**Finding the biaxial strain in the (0001) plane that gives Al3AsP2 (P3m1) a chosen minimum direct gap**

The aim is to find the biaxial strain in the (0001) plane that brings the minimum direct gap of Al3AsP2 (P3m1) to 2.431 eV, to within 0.020 eV. Each run is a calculation with revPBE+D3(BJ) in CP2K. Calculations are available only at 0, +0.8, +1.6 and +2.4 %.

The search begins at +1.6 %, which gives 2.398 eV. The result lies below the target. Since one run cannot show the direction, a second one is made at 0 %. It yields 2.578 eV. The target lies between the results at 0 % and +1.6 %, so the next run is at +0.8 %, between the two. It gives 2.489 eV. No available setting meets the target of 2.431 eV. Its value lies between the results for the neighbouring settings +0.8 % and +1.6 %, but both miss the tolerance. The nearest is +1.6 %, at 2.398 eV, and a linear interpolation places the target at about +1.31 %.